## A search of crystals that contain aluminium for a prescribed shear modulus

Calculations with PET-OMAD-S in UPET are used to find, among 12 crystals that contain aluminium, one with a shear modulus of 20.42 GPa within 1.00 GPa. Each calculation treats a single candidate. From earlier calculations, the formation energy of the candidates is as follows.

<table>
<tr><th>candidate</th><th>formation energy (eV/atom)</th></tr>
<tr><td>AlGaS3 (R3c)</td><td>-0.83</td></tr>
<tr><td>AlGaHgS4 (I-4)</td><td>-0.72</td></tr>
<tr><td>CaLiAlAg (F-43m)</td><td>-0.16</td></tr>
<tr><td>AlPb3 (Cu3Au type)</td><td>0.17</td></tr>
<tr><td>Al3In (Cu3Au type)</td><td>0.13</td></tr>
<tr><td>AlIn5Sb4As2 (Cm)</td><td>-0.11</td></tr>
<tr><td>La6MgAl (P4/mmm)</td><td>-0.19</td></tr>
<tr><td>Li4AlAgSn2 (C2/m)</td><td>-0.26</td></tr>
<tr><td>AlInAg2Te4 (I-4)</td><td>-0.25</td></tr>
<tr><td>Zr2AlRh4Bi (R-3m)</td><td>-0.76</td></tr>
<tr><td>Li2Al3AgTe6 (P31m)</td><td>-0.46</td></tr>
<tr><td>Y3Al2GaIn2N8 (Cm)</td><td>-0.88</td></tr>
</table>

Earlier results for crystals that contain aluminium show that those with a higher formation energy mostly have a lower shear modulus. This guides the choice of the next candidate.

The first calculation, for Al3In, yields a shear modulus of 16.73 GPa.

This is too low, so a crystal with a lower formation energy is taken next: AlIn5Sb4As2, with a formation energy of -0.11 eV/atom. It gives 21.09 GPa.

Since this crystal matches the target of 20.42 GPa, the search concludes with it.